To find the strain along [111] under uniaxial stress at which SiO2 (Fd-3m) has a band gap of 5.73 eV (within 0.02 eV), I did a series of r2SCAN runs with GPAW. Bear in mind that the only settings available for runs are 0, +1.5, +3 and +4.5 %.

To begin with I did a run at 0 % and got 6.05 eV. The first run used a setting at one end of the range, and its result was too high. That leaves only the settings on one side, so I tried +1.5 % next, which gave 5.96 eV. Drawing a straight line through the last two results gives about +5.3 % for the target. The closest setting I could use was +4.5 %, and there the result was 5.73 eV. That falls within the tolerance, so no further runs were needed.